At which pressure does the density of BaPbH6 (R-3m) reach 7.24 g/cm³, within 0.08 g/cm³? This was determined by PBEsol calculations in GPAW. Results can be obtained at 0, 4, 8, 12 and 16 GPa, but not at intermediate or further settings.

Starting at 0 GPa, the calculation returns 5.57 g/cm³.

The result up to this point is too low. Given that pressure raises the density, the setting 8 GPa is taken next, and it gives 6.56 g/cm³.

A straight line through the last two runs reaches the target at about 13.5 GPa. The nearest available setting, 12 GPa, gives 6.94 g/cm³.

From a linear estimate based on the last two runs, about 15.2 GPa is expected to give the target. The calculation is therefore run at 16 GPa and returns 7.26 g/cm³.

This value meets the target within the tolerance, and the search is therefore complete.

The following table gives all runs described above, in the order in which they were made.

| pressure (GPa) | density (g/cm³) |
|---|---|
| 0 | 5.57 |
| 8 | 6.56 |
| 12 | 6.94 |
| 16 | 7.26 |